Which biaxial strain in the (0001) plane gives MgCdSeS (P3m1) a minimum direct gap of 1.60 eV, within 0.01 eV? Runs with PBEsol in GPAW settle it. Runs are possible only at the following settings: -0.75, 0, +0.75 and +1.5 %.

A run at 0 % yields 1.62 eV. That is too high, and one run does not show which way to go. A second run at -0.75 % gives 1.63 eV. A straight line through the last two runs reaches the target at about +1.50 %. The nearest available setting is +1.5 %, which gives 1.51 eV. The target sits between the runs at 0 % and +1.5 %, so the next run is at +0.75 %, with 1.59 eV. Close enough to the target. Search finished after four runs. An interpolation between the runs gives about +0.500 % for exactly 1.60 eV.

For reference, the runs above are listed here in the order they were done.

| strain (%) | minimum direct gap (eV) |
|---|---|
| 0 | 1.62 |
| -0.75 | 1.63 |
| 1.5 | 1.51 |
| 0.75 | 1.59 |